Search over 10 crystals of space group Amm2 for a minimum direct gap of 2.309 eV within 0.100 eV. Method: PBE in VASP, one candidate per run. Volume per atom for each candidate, from earlier calculations:

| candidate | volume per atom (Å³) |
|---|---|
| KZr2BiO6 | 14.832 |
| Al2Ga2AsP3 | 21.522 |
| Al3GaSbAs2P | 24.384 |
| Sr2HfPbO6 | 15.012 |
| Zr3HfS8 | 20.724 |
| NbInSn2O6 | 15.188 |
| SrHfO3 | 14.182 |
| CaTi2PbO6 | 13.263 |
| BaCaTi2O6 | 12.698 |
| SrZr2PbO6 | 14.817 |

For crystals of space group Amm2, earlier results link a larger volume per atom mostly to a smaller minimum direct gap. The next candidate is picked accordingly.

The first run, for SrHfO3, gives 4.074 eV.

To come down, the search turns to a larger volume per atom: Zr3HfS8 (volume per atom 20.724 Å³) yields 0.948 eV.

The result is too low. NbInSn2O6, with the smaller volume per atom of 15.188 Å³, follows and gives 2.255 eV.

So this crystal is the one sought.